Using PET-OMAD-S in UPET, candidates from 16 crystals of space group I4/mmm are calculated one after another until one has a Debye temperature of 452 K, within 20 K. The candidates and their known mean atomic masses:

<table>
<tr><th>candidate</th><th>mean atomic mass (u)</th></tr>
<tr><td>AuPdSn</td><td>140.7</td></tr>
<tr><td>CaNi2Si2</td><td>42.7</td></tr>
<tr><td>InPd3</td><td>108.5</td></tr>
<tr><td>BaCaPd4P4</td><td>72.7</td></tr>
<tr><td>Ca4Bi2O</td><td>84.9</td></tr>
<tr><td>Sc3GaN4</td><td>32.6</td></tr>
<tr><td>K2HgO2</td><td>62.2</td></tr>
<tr><td>V2Al</td><td>43.0</td></tr>
<tr><td>BaIr2P2</td><td>116.7</td></tr>
<tr><td>SrCd2Si2</td><td>73.7</td></tr>
<tr><td>K3BrCl2</td><td>44.7</td></tr>
<tr><td>SrCo2Si2</td><td>52.3</td></tr>
<tr><td>LuRu2Si2</td><td>86.7</td></tr>
<tr><td>Ti2MoN3</td><td>39.0</td></tr>
<tr><td>Pb3SeS2</td><td>127.4</td></tr>
<tr><td>Ti2WN3</td><td>53.6</td></tr>
</table>

Earlier results for crystals of space group I4/mmm show that those with a higher mean atomic mass mostly have a lower Debye temperature. This guides the choice here.

1. K2HgO2 is run first and yields 208 K.
2. Too low. Next comes Sc3GaN4, with a lower mean atomic mass of 32.6 u, giving 805 K.
3. Joining the last two results by a straight line points to a mean atomic mass of about 50.1 u. Among the rest, SrCo2Si2, at 52.3 u, is closest. Its result is 465 K.

This is the crystal the search was for, and no further candidate is checked.